It is to be found which of 14 crystals of four elements reaches a Debye temperature of 187 K to within 10 K. For this, SevenNet-0 calculations in SevenNet are run on one candidate at a time.

Below, the candidates are listed together with their volume per atom, known from earlier calculations.

| candidate | volume per atom (Å³) |
|---|---|
| Ti6GaBSb (P-6) | 16.1 |
| Al3GaIn2N6 (P1) | 12.4 |
| KZr2AlO6 (Amm2) | 19.0 |
| Al2In3As4P (Imm2) | 26.3 |
| Y2Si3As4O3 (P-42_1m) | 20.6 |
| Ga6Sb2AsP3 (Pm) | 23.8 |
| SiGe2SnO8 (Cmmm) | 10.0 |
| Ta2NbVO8 (C222) | 13.3 |
| Sn4BiSb3O14 (R-3m) | 13.7 |
| Al2GaInSb4 (I-42m) | 31.7 |
| AlGa3InAs5 (Imm2) | 24.8 |
| SrNb2PbO6 (P4/mmm) | 13.7 |
| MnCoAs2P2 (P2/m) | 14.4 |
| Li2NbBiO6 (R-3) | 11.8 |

For crystals of four elements, it is known from earlier results that a larger volume per atom mostly goes with a lower Debye temperature. Candidates are chosen with this in mind.

A first calculation was made for AlGa3InAs5, giving 255 K.

The last result lies above the target, which points to a crystal with a larger volume per atom. Al2In3As4P, at 26.3 Å³, produces 252 K.

Since the result was too high, Al2GaInSb4 was chosen next for its larger volume per atom of 31.7 Å³. A value of 185 K was obtained.

The target of 187 K is met by this crystal, so the search is ended here.